**Adjusting the share of O replaced by N to obtain the required gap between filled and empty levels in Si2GeO6 (C2)**

The aim is to find the share of O replaced by N at which the gap between filled and empty levels of Si2GeO6 (C2) reaches 4.47 eV, to within 0.20 eV. This is answered with AM05 calculations in SIESTA. The geometries used here are not relaxed with the same method as the properties. They come from an earlier relaxation with PBE. It should be borne in mind that the workflow permits runs at 0, 2.78, 4.17 and 16.67 % alone.

A first calculation at 16.67 % returns 0.41 eV. The first run was made at one end of the range of settings, and its value came out too low. Only settings on one side of it therefore remain, so 4.17 % was run next, giving 0.72 eV. The last step went the right way but not far enough, so the next run is at 2.78 %, further on. It gives 0.75 eV. The step helped but fell short, and so 0 %, beyond it, is tried next. It gives 4.54 eV. This falls within tolerance, so the search is complete after four runs. By interpolation between the calculated points, the value would equal 4.47 eV at roughly 0.05 %.